### Finding the biaxial strain in the (001) plane at which Ga3AlN4 (P-43m) reaches a target band gap

Using PBEsol in SIESTA, I look for the biaxial strain in the (001) plane at which Ga3AlN4 (P-43m) reaches a band gap of 2.28 eV, within 0.02 eV. I can run calculations only at the following settings: -2, -1, 0, +1 and +2 %.

Starting at 0 %, I get 2.42 eV.

Too high so far. I probe +2 % to see which way the value moves, and obtain 2.17 eV.

From a straight line through the last two points, the target lies at roughly +1.1 %. I use +1 % and get 2.29 eV.

The search ends at +1 %, which gives 2.29 eV, within the tolerance. It took three runs.

Below are the runs described above, listed from first to last.

| strain (%) | band gap (eV) |
|---|---|
| 0 | 2.42 |
| 2 | 2.17 |
| 1 | 2.29 |